Using the unnamed code with PBEsol, we looked for the strain along [111] under uniaxial stress at which Mo (bcc) attains a volume per atom of 15.370 Å³, accepting results within 0.007 Å³. Runs are available at 0, +1, +2 and +3 % and at no other settings.

Our first calculation was done at 0 %. It yields 15.317 Å³. The value so far is too low. Since stretching a crystal usually gives it more volume, the next run moved to +2 %, which gave 15.415 Å³.

Following a straight line through the two most recent runs, we expect the target around +1.1 %. At +1 %, the nearest available setting, we obtain 15.370 Å³. This is close enough to 15.370 Å³ to satisfy the tolerance, and the search stops at this point.